**Matching a required elastic constant C44 within crystals that contain indium**

Which of 11 crystals that contain indium has an elastic constant C44 of 12.9 GPa, within 3.0 GPa? The elastic constant C44 is calculated with MACE-MPA-0 in MACE for one candidate at a time. The mean nearest-neighbour distance of the candidates, as obtained in earlier calculations, is summarised in the following table.

| candidate | structure | mean nearest-neighbour distance (Å) |
|---|---|---|
| Al3InO6 | R3 | 1.91 |
| AlGaIn5N7 | R3m | 2.07 |
| ScAlIn2O6 | P-6m2 | 2.02 |
| LaInRh2Pb | I4mm | 2.80 |
| In5As4N | R3m | 2.52 |
| InBPN | P3m1 | 1.83 |
| GaIn6P7 | R3 | 2.52 |
| ScAl2InS6 | R3 | 2.45 |
| InGe2N | P6_3/mmc | 2.47 |
| In3As2P | P3m1 | 2.63 |
| ScInSe3 | P6_3/mmc | 2.69 |

Within crystals that contain indium, earlier results link a larger mean nearest-neighbour distance to a smaller value of elastic constant C44 in most cases. The candidates are chosen accordingly. For ScAlIn2O6, the first candidate, the calculation gives 81.1 GPa. This result is too high, so the next candidate has a larger mean nearest-neighbour distance: LaInRh2Pb, with 2.80 Å. It gives 11.4 GPa. This crystal fulfils the condition, which concludes the search.